We want to know at which biaxial strain in the (10-10) plane the volume per atom of LaAlO3 (R-3c) comes to 10.698 Å³, allowing 0.030 Å³ either way. PBEsol calculations in VASP 6.6.1 will tell us. The settings you can choose from are -1, 0, +1 and +2 %, and nothing in between can be run.

The first run, at 0 %, gives 10.790 Å³.
We move to -1 %, since the value so far is too high and stretching a crystal usually gives it more volume. This run gives 10.647 Å³.
The search ends without a match. The target of 10.698 Å³ lies between the results for -1 % and 0 %, which are neighbours among the available settings, and both miss the tolerance. Of the two, -1 % comes closest with 10.647 Å³. Drawing a straight line between them puts the target at about -0.6 %.